### Target Young's modulus for GaAs (zinc blende): scan of share of As replaced by N

Sought: the share of As replaced by N at which GaAs (zinc blende) has a Young's modulus of 106 GPa, within 2 GPa. Calculations with PBEsol in VASP 6.6.1. Calculations can be run at 0, 25, 50, 75 and 100 % and at no other settings.

The first run, at 100 %, gives 268 GPa. With the value from the extreme setting too high, the search moves inward to 75 %, which gives 185 GPa. A straight line through the last two results points to about 51 %. The nearest setting, 50 %, gives 129 GPa. Still short of the target after a step the right way. At 25 %, further on, the result is 112 GPa. The step helped but not enough. Continuing to 0 % gives 107 GPa. The search is complete after five runs, as this result lies within tolerance.